The question here is at which biaxial strain in its plane the ionisation energy of NbSn2BiO6 (single layer) reaches 5.356 eV, within 0.004 eV. We answer it with PBEsol calculations in SIESTA 5.4.2. The crystal structures had been relaxed beforehand with r2SCAN. The available settings are limited to 0, +0.8, +1.6 and +3.2 %.

Our first try is at 0 %, which gives 5.378 eV.

The first run already used a setting at one end of the range, and its result came out too high. That leaves only the settings on one side, so the next run uses +0.8 %, which gives 5.358 eV. The result falls within the tolerance, so the search is finished after two runs.